# The biaxial strain in the (001) plane needed for a given mean nearest-neighbour distance of CdS (zinc blende)

The question here is at which biaxial strain in the (001) plane the mean nearest-neighbour distance of CdS (zinc blende) reaches 2.513 Å, within 0.002 Å. Calculations with Stillinger-Weber in LAMMPS 22 Jul 2025 answer it. One thing to be aware of is that the setting cannot be varied freely. Runs are possible at -3.6, -2.4, -1.2 and 0 % and at no other values.

The first run, at -2.4 %, gives 2.501 Å. The current result is too low, and stretching a crystal usually moves its atoms apart. Putting those two together, the next setting to try was 0 %. It gave 2.527 Å.

A straight line through the last two runs reaches the target at about -1.3 %. The nearest setting available is -1.2 %, which gives 2.514 Å. This result is within the tolerance, which ends the search.